# A target band gap among crystals of space group Pm

Suppose we want a crystal with a band gap of 1.388 eV, give or take 0.100 eV, among 8 crystals of space group Pm. We calculate the band gap of the candidates one by one with r2SCAN, using Quantum ESPRESSO 7.5. Keep in mind that a different method, LDA, was used to relax the crystal structures before these calculations were done.

The mean atomic mass is already known for every candidate and is listed in the table below.

<table>
<tr><th>candidate</th><th>mean atomic mass (u)</th></tr>
<tr><td>Zn5Hg3S8</td><td>74.07</td></tr>
<tr><td>Hf5Nb3</td><td>146.40</td></tr>
<tr><td>Mn3PtIrMo3</td><td>105.00</td></tr>
<tr><td>TiNi2PdSi4</td><td>48.00</td></tr>
<tr><td>Ta3VO10</td><td>53.84</td></tr>
<tr><td>RbKH4N2</td><td>19.58</td></tr>
<tr><td>Mn3AuIrMo3</td><td>105.23</td></tr>
<tr><td>KNaH4N2</td><td>11.77</td></tr>
</table>

To choose among the candidates, we relied on a trend seen in earlier results for crystals of space group Pm: a higher mean atomic mass mostly goes with a smaller band gap.

Our first choice is Zn5Hg3S8, with a calculated band gap of 1.166 eV. That is too low. The next candidate should have a lower mean atomic mass, so we choose Ta3VO10, with 53.84 u, and obtain 1.425 eV. This crystal fulfils the target of 1.388 eV. It is the one we were looking for, found after two runs.